Using the unnamed code with r2SCAN, 10 crystals that contain phosphorus are screened one at a time for an effective hole mass of 0.210 mₑ, within 0.007 mₑ. For each candidate, the band gap is already known from earlier calculations:

| candidate | structure | band gap (eV) |
|---|---|---|
| B3PC6N2 | P1 | 2.02 |
| AlInP2 | R3m | 1.58 |
| AlIn5As2P4 | Cm | 1.09 |
| GaP | zinc blende | 1.85 |
| B6SbP5 | P31m | 1.23 |
| Al2In3P5 | Imm2 | 1.91 |
| AlGa2AsP2 | P3m1 | 1.63 |
| Sr2ZnBiP | P2_1/m | 0.63 |
| Ga2In5P7 | R3m | 0.98 |
| Al2Ga4As3P3 | P3m1 | 1.44 |

Earlier results for crystals that contain phosphorus show that those with a larger band gap mostly have a larger effective hole mass. This guides the choice of candidates.

First up is Sr2ZnBiP, at 0.122 mₑ. Since the result falls short, B6SbP5 is chosen for its larger band gap of 1.23 eV. Result: 0.352 mₑ. From the last two results, a linear estimate calls for a band gap of roughly 0.86 eV. Next is Ga2In5P7, with 0.98 eV, returning 0.207 mₑ. Target of 0.210 mₑ met. This crystal is the one the search was after.